Among 10 films that contain gallium, one with an ionisation energy of 4.916 eV (tolerance 0.040 eV) is sought. Candidates are calculated one after the other with PBEsol in VASP. The table below gives the band gap of the candidates, as obtained in earlier calculations.

```
candidate            crystal structure                    film  band gap (eV)
BaGa2As2(010)                   P2_1/c                   9.9 Å            0.7
SrLaGaO4(100)                     I4mm                   9.6 Å            2.6
GaAgTeSe(010)                       Cc                   8.6 Å            1.3
Al4Ga2Bi3Sb3(11-20)                  –  9 Å, Bi at the surface            0.5
Al4GaAs5(010)                     Imm2                  10.1 Å            0.7
Ga5SbAs4(010)                       Cm                   8.2 Å            0.8
Ga2BiSb(110)                         –  9 Å, Sb at the surface            0.3
AlGa2Sb2As(010)                   Imm2                   4.2 Å            1.0
Ga3As2P(11-20)                    P3m1                   3.9 Å            1.6
ScGaHgO4(11-20)                    R3m                   6.7 Å            1.6
```

For films that contain gallium, previous results indicate that the ionisation energy is mostly higher where the band gap is larger. This trend is used to choose candidates. We start with Al4Ga2Bi3Sb3(11-20), which gives 4.330 eV. The result lies below the target. We therefore move to a larger band gap and calculate AlGa2Sb2As(010) (1.0 eV), which yields 4.941 eV. This crystal is the one sought, and the search ends with two runs in total.